A crystal among crystals that contain germanium with the target volume per atom

My goal was to find, among 10 crystals that contain germanium, one whose volume per atom comes to 33.0 Å³ within 0.7 Å³. I ran r2SCAN+rVV10 calculations in the unnamed plane-wave code for one candidate at a time. The mean atomic mass is already known for every candidate, and I list it below.

| candidate | mean atomic mass (u) |
|---|---|
| PdGeS3 (C2/m) | 55.0 |
| SiGeSn2O8 (Immm) | 38.8 |
| ZrGePb2O6 (Amm2) | 67.4 |
| GeSnBi4Te8 (C2/m) | 146.3 |
| HfTa2GeO8 (Pmm2) | 61.8 |
| GeSb2Te2S2 (I-4m2) | 90.8 |
| PtIr3Si3Ge (Pm) | 116.1 |
| TiGeO4 (Cmmm) | 30.7 |
| PtGe (zinc blende) | 133.9 |
| HfTi2GeS8 (Pmm2) | 50.3 |

The choice was guided by earlier results on crystals that contain germanium: those with a higher mean atomic mass mostly also have a larger volume per atom.

First up was PtIr3Si3Ge, at 14.6 Å³.

That was too low. I tried GeSnBi4Te8 next, with a mean atomic mass of 146.3 u, which is higher, and found 33.4 Å³.

So this is the crystal I was looking for, and I stopped after two runs.